Which biaxial strain in the (001) plane puts the density of In6As4PN (Pmm2) at 5.64 g/cm³, allowing 0.01 g/cm³ either way? Runs with PBEsol in Quantum ESPRESSO provide the answer. Runs were possible at a fixed set of values, namely -2.4, -1.2, 0, +1.2 and +2.4 %.

The search begins at 0 %, which gives 5.69 g/cm³.
So far the value is too high. Physics tells us that stretching a crystal usually lowers its density. That points the search toward +1.2 %. The run there gives 5.64 g/cm³.
That does it. The run at +1.2 % gives 5.64 g/cm³, and the target is reached after two runs.